Target: a volume per atom of 20.1 Å³ for Al4AsP3 (Amm2), within 0.1 Å³. Setting varied: biaxial strain in the (001) plane. Method: LDA in GPAW 26.7.0. Values are available at -3.6, -2.4, -1.2 and 0 %. Other settings have no entries.

First run: at 0 %, 20.6 Å³.
The current value is too high. The next setting is −2.4 %, because stretching a crystal usually gives it more volume. The result is 20.1 Å³.
The target is met within the tolerance. The search ends after two runs.